Task: among 14 crystals that contain gallium, locate one whose band gap lies within 0.100 eV of 1.340 eV. Each candidate gets its own HSE06@PBE calculation in GPAW. Before these calculations, another method, LDA, relaxes the crystal structures. The mean atomic mass is already known for every candidate:

```
candidate,structure,mean atomic mass (u)
Ga2InP3,Cc,57.9
BeGaAgS3,P-1,47.1
GaInS3,Cm,56.1
AlGa2InAs4,Cm,72.6
Ga2BP3,Cc,40.5
Ga2CdS4,I-4,54.3
Al2Ga3As5,Cm,63.8
GaInAg2Te4,I-4,113.8
YAlGa2N4,Pm,38.9
Ga2O3,C2/m,37.5
Ga3AlN4,Cm,36.5
Al2Ga3As2P3,Cm,50.6
Al4GaAs5,Imm2,55.2
GaInN2,P-4m2,53.1
```

Among crystals that contain gallium, a higher mean atomic mass mostly goes with a smaller band gap, according to earlier results. The search uses this to pick candidates.

We start with Al2Ga3As5 and get 1.975 eV. We need a lower value and turn to AlGa2InAs4, with a higher mean atomic mass of 72.6 u. It returns 1.281 eV. The result meets the target of 1.340 eV, so this crystal is the answer.